I search for the biaxial strain in the (010) plane at which the strain normal to the plane of La2TiO5 (Pnma) comes to 1.01 %, accepting a deviation of 0.20 %. Each run is a PBEsol calculation in Quantum ESPRESSO 7.5. Runs are only possible at -2, -1, +1 and +2 %.

Starting at +2 %, I get -1.65 %. With the value too low, I use the fact that a crystal that is stretched in a plane usually gets thinner across it and pick +1 % next. This gives -0.85 %.

A linear estimate from the last two runs puts the target at about -1.3 %. I use the nearest setting, -1 %, and obtain 0.88 %. This satisfies the tolerance, so no further run is needed.